The biaxial strain in the (001) plane needed for a given minimum optical phonon frequency of InBSb2 (P-4m2)

This section finds the biaxial strain in the (001) plane at which the minimum optical phonon frequency of InBSb2 (P-4m2) comes to 49.38 cm⁻¹, within 0.30 cm⁻¹, using calculations with PBE in CP2K. Calculations are available only at -2, -1, 0, +1 and +2 %.

A first run at 0 % yields 51.92 cm⁻¹. Too high so far. A second run at −2 % is needed to see which way to go, and it gives 48.90 cm⁻¹.

The runs at −2 % and 0 % lie on either side of the target, so −1 %, between them, is tried. It gives 49.57 cm⁻¹. Since the value is now within the tolerance, no further runs are needed. The search took three runs in all. By interpolation between the runs, the setting for exactly 49.38 cm⁻¹ is about −1.28 %.